Using UPET 0.3.1 with PET-OMat-S, I looked for the pressure at which the volume per atom of Al2CoNi (P2_1) came to 11.951 Å³, allowing a deviation of 0.030 Å³. I was limited to runs at 0, 3, 6 and 9 GPa, so no intermediate settings were tried.

I started at 0 GPa, which gave 12.190 Å³.

The result so far was too high, and pressure lowers the volume per atom. That pointed to 3 GPa as the next setting, which gave 11.963 Å³.

Since that was close enough to 11.951 Å³, no further runs were needed.